The task: find the strain along [010] under uniaxial stress at which Al2Ru (Fddd) has a transverse strain of 0.23 %, give or take 0.03 %. Calculations with mBEEF, run in VASP, will answer it. In this tutorial, the only settings we can run are -1.5, -0.75, +0.75 and +1.5 %.

The first calculation, at +1.5 %, gives −0.25 %.

So far the value is too low. Since a crystal that is stretched in one direction usually shrinks across it, the next setting should lie on the side this points to, so we try +0.75 %. It gives −0.12 %.

Using a straight line through the two latest results, the estimate is about −1.27 %. The closest setting we can use is −1.5 %, and it yields 0.25 %.

This result is close enough to the target of 0.23 %, and the search stops here after three runs.